# Mean nearest-neighbour distance of Ti4CN3 (Pm-3m) as a function of pressure

Question: at which pressure does the mean nearest-neighbour distance of Ti4CN3 (Pm-3m) reach 2.1152 Å, within 0.0010 Å? The answer is obtained from r2SCAN calculations in the unnamed code. Calculations are available only at 0, 2.5, 5, 7.5 and 10 GPa.

Run 1: 0 GPa, result 2.1270 Å. It is known that pressure usually brings the atoms closer together. As the value so far is too high, the search continued with 2.5 GPa. The result was 2.1210 Å. A straight line through the last two results puts the target near 4.9 GPa. At 5 GPa, the nearest setting available, the value is 2.1152 Å. This is within the tolerance of the target, and the search ends.